This section concerns the biaxial strain in the (001) plane needed for the volume per atom of MgSc6CdC2 (Fm-3m) to reach 18.418 Å³, within a tolerance of 0.050 Å³. I ran PBEsol calculations in GPAW at successive settings. Calculations can be carried out only at the following settings: -1.5, 0, +1.5 and +3 %.

I began at 0 % and obtained 18.710 Å³. The value obtained so far was too high. Since stretching a crystal usually gives it more volume, I chose -1.5 % as the next setting, which gave 18.439 Å³. This lies within the tolerance around the target of 18.418 Å³, so I ended the search after two runs.